## Screening crystals of space group R-3 by volume per atom

Among 10 crystals of space group R-3, find one with a volume per atom of 14.859 Å³ to within 0.600 Å³. Each candidate needs its own PBEsol calculation in VASP. For each candidate we already have the mean atomic mass:

```
candidate  mean atomic mass (u)
Ba3Ag2                   125.55
ZnSnBr6                   82.94
La2MnCoO6                 48.77
CoNiSe3                   70.91
MgGeS3                    38.62
La2ScFeO6                 47.46
TiCrO3                    29.57
BaLa2FeO6                 56.70
MgPdF6                    30.59
CaLa2MnO6                 46.88
```

For crystals of space group R-3, earlier results link mean atomic mass and volume per atom. Where the mean atomic mass is higher, the volume per atom is mostly larger too. That steers the search.

Start with La2ScFeO6. The calculated volume per atom is 11.812 Å³. The value falls short. We choose BaLa2FeO6 next, since its mean atomic mass, 56.70 u, is higher. It gives 14.835 Å³. This is the crystal we were looking for.